Calculations with MACE-MPA-0, run in MACE, are used here to find which of 11 crystals of space group Pmm2 that contain molybdenum has a transverse speed of sound of 3.28 km/s, within a tolerance of 0.07 km/s, testing one candidate at a time.

Here is the mean nearest-neighbour distance for each candidate, as found in earlier calculations.

| candidate | mean nearest-neighbour distance (Å) |
|---|---|
| TiMoN2 | 2.152 |
| CrNi6Mo | 2.502 |
| TaCo8NiMo2 | 2.530 |
| CrMoN2 | 2.091 |
| Mo2AsP | 2.458 |
| Ta2WMoN4 | 2.187 |
| TaMoN2 | 2.203 |
| ZrTaAl12WMo | 2.667 |
| AgPt2IrMo4 | 2.732 |
| NbPt2Mo | 2.750 |
| NbW2MoC4 | 2.197 |

The choice of candidates is guided by what earlier results show for crystals of space group Pmm2 that contain molybdenum: a larger mean nearest-neighbour distance usually comes with a lower transverse speed of sound.

For NbPt2Mo, tried first, the transverse speed of sound is 2.52 km/s. The last result lies below the target, which calls for a smaller mean nearest-neighbour distance. The candidate CrNi6Mo, at 2.502 Å, yields 3.24 km/s. That result lies within the tolerance, which makes this crystal the one being sought. The search ends after two runs.